To find which of 9 crystals that contain cadmium has a transverse speed of sound of 2.498 km/s within 0.030 km/s, candidates are calculated singly with Stillinger-Weber in LAMMPS. The table lists the known mean atomic mass of every candidate.

```
candidate,mean atomic mass (u)
Zn2CdHg2S5 (Imm2),80.5
Cd5Te3SeS (Pm),105.6
Zn3CdTeS3 (P3m1),66.5
Zn3Cd2Te5 (R3m),105.9
Cd2SeS (P3m1),84.0
Cd2HgTe2Se (Imm2),126.6
Cd2Hg2Te3Se (R3m),136.0
Cd5HgSe2S4 (P3m1),87.4
Cd3Se2S (I-4m2),87.9
```

The choice among crystals that contain cadmium is guided by earlier results. Within crystals that contain cadmium, a higher mean atomic mass mostly comes with a lower transverse speed of sound.

The first candidate is Zn3CdTeS3, with a transverse speed of sound of 2.842 km/s. This is too high, so a crystal with a higher mean atomic mass is next: Cd2SeS, at 84.0 u. It gives 2.601 km/s. A straight line through the last two results puts the target at a mean atomic mass of about 91.5 u. Cd3Se2S comes nearest among those left, at 87.9 u, and gives 2.504 km/s. This crystal meets the target of 2.498 km/s, so the search stops here.